Tuning the maximum zone-centre vibration frequency of Zn2TeSe (P3m1) through the share of Se replaced by S

For Zn2TeSe (P3m1), the share of Se replaced by S is to be found at which the maximum zone-centre vibration frequency comes to 278.36 cm⁻¹, with a tolerance of 2.00 cm⁻¹. The runs are done with PBE in the unnamed plane-wave code. Only the settings 0, 33.3, 66.7 and 100 % can be used for the runs.

A starting run at 100 % yields 284.52 cm⁻¹. Too high a value was returned by the first run, made at an extreme setting. This left settings on a single side, of which 33.3 % was taken next. It gave 277.72 cm⁻¹. Since the tolerance is satisfied, the search stops at this point, after two runs.